For AlSb (zinc blende), we search for the share of Sb replaced by P that brings the entropy at 298 K to 21.10 J/(K·mol of atoms) within 0.60 J/(K·mol of atoms). Each run is a PBEsol calculation in Quantum ESPRESSO 7.5. We can run the calculation at 0, 25, 50, 75 and 100 %, and at no other setting.

A first run at 0 % yields 33.18 J/(K·mol of atoms). Because the first run already sat at the end of the range and came out too high, every remaining setting lies on one side of it. We therefore continued with 25 % and obtained 30.32 J/(K·mol of atoms).

Still short of the target, though the direction is right. A run at 50 % gives 27.39 J/(K·mol of atoms). We need to go further in the same direction, and 100 % gives 21.18 J/(K·mol of atoms). That is close enough to the target of 21.10 J/(K·mol of atoms), and the search stops after four runs.